The target is an ionisation energy of 5.234 eV for Si (diamond), with a tolerance of 0.020 eV. The setting varied is thickness of a hydrogen-capped film with (110) faces, and each point is calculated with LDA in Quantum ESPRESSO. Structure relaxation had been done beforehand with PBEsol. Only 3.8, 7.7, 11.5 and 15.4 Å can be used as settings for the runs.

At 11.5 Å, the first calculation yields 4.796 eV. The value is too low, but a single point gives no direction. At 15.4 Å the result is 4.763 eV.

The step went the wrong way, so we try the other side, at 7.7 Å, and obtain 4.881 eV. The last step helped but fell short. The run at 3.8 Å, further along, gives 5.236 eV. This meets the target within the tolerance, which ends the search.